SCAN calculations in GPAW 26.7.0 are run on 10 crystals of space group P-43m, one at a time, until one shows a volume per atom of 47.899 Å³ within 0.600 Å³.

Known values of mean atomic mass for all candidates:

| candidate | mean atomic mass (u) |
|---|---|
| GaAl3N4 | 26 |
| Al3InP4 | 40 |
| ZnCd3S4 | 66 |
| Ga3InP4 | 56 |
| Zn4SeS3 | 55 |
| NbAg3S4 | 68 |
| Be4SeS3 | 26 |
| Ba4GeBr4 | 105 |
| Ga3InAs4 | 78 |
| Ga3InSb4 | 101 |

Among crystals of space group P-43m, a higher mean atomic mass has mostly gone with a larger volume per atom in earlier results, and the search uses this.

1. The first candidate is ZnCd3S4, with a volume per atom of 23.506 Å³.
2. This is too low, so the next candidate has a higher mean atomic mass: Ba4GeBr4, at 105 u. It gives 47.544 Å³.

That matches the target of 47.899 Å³, and the search among the crystals stops here.